Among 9 films with (001) faces, which one reaches an electron affinity of 4.04 eV within 0.10 eV? PBEsol calculations in VASP test one candidate at a time. The following table lists the band gap for every candidate, taken from earlier calculations.

```
candidate        crystal structure                    film  band gap (eV)
SrF2(001)                     Pnma                  14.8 Å           6.22
ScTaO4(001)                   P2_1                  15.4 Å           3.25
KAgSiO3(001)                  C2/c                  10.0 Å           2.15
Ag2CO3(001)                 P2_1/m                   9.8 Å           1.15
LiSbS2(001)                   C2/c                   5.5 Å           0.69
Co2SbAsSe2(001)               P2_1                  17.4 Å           0.23
Al2Si2O7(001)                    –  9 Å, Al at the surface           4.75
LiInO2(001)               I4_1/amd                   9.3 Å           1.11
WPbS4(001)                  I4_1/a                   3.9 Å           1.08
```

Earlier results for films with (001) faces show that those with a larger band gap mostly have a smaller electron affinity. This guides the choice among the candidates. For the first candidate, KAgSiO3(001), the electron affinity comes out as 1.83 eV. To raise the result, a crystal with a smaller band gap is taken: Co2SbAsSe2(001) (0.23 eV). Its result is 4.57 eV. The last two results, joined by a straight line, call for a band gap near 0.60 eV. Among those left, LiSbS2(001) (0.69 eV) is closest. It gives 4.06 eV. The result lies within the tolerance, so this crystal is the one sought. The search took three runs.